**Finding a target maximum gap near the Fermi level among point defects in crystals that contain tin**

We search 10 point defects in crystals that contain tin for one whose maximum gap near the Fermi level equals 1.556 eV within 0.060 eV. Each candidate in turn gets a calculation with GFN1-xTB in tblite.

Earlier calculations give the distance to the site's neighbours of each candidate, as the following table lists.

| candidate | crystal structure | defect | mean distance to neighbours (Å) |
|---|---|---|---|
| Si4Ge5Sn | Cm | B-doped, cell of 30 atoms | 2.21 |
| Si6SnC7 | R3m | 4.76% P | 2.24 |
| Si5SnC6 | Cm | Al-doped, cell of 48 atoms | 2.10 |
| Si7Ge8Sn | Cm | Sb-doped, cell of 32 atoms | 2.66 |
| Si3Ge6Sn | Cm | P-doped, cell of 30 atoms | 2.43 |
| Si3SnC4 | P3m1 | In-doped, cell of 32 atoms | 2.17 |
| Si5Ge6Sn | C2 | Ga-doped, cell of 48 atoms | 2.55 |
| Si8GeSn | R3m | Bi-doped, cell of 40 atoms | 2.66 |
| Si4SnC5 | R3m | 6.25% P | 1.89 |
| Si5SnN8 | Pm | 12.5% O | 1.68 |

Earlier results for point defects in crystals that contain tin guide the search. In these crystals, the maximum gap near the Fermi level is mostly smaller when the distance to the site's neighbours is larger.

The first candidate, Al-doped Si5SnC6, gives 1.841 eV. This is too high, so the next candidate has a larger distance to the site's neighbours: Si6SnC7 with 4.76% P, with 2.24 Å. It gives 1.239 eV. A straight line through the last two results puts the target at a distance to the site's neighbours of about 2.17 Å. Among the crystals left, In-doped Si3SnC4 comes nearest with 2.17 Å, and it gives 1.583 eV. So the search ends here, with the crystal it looks for.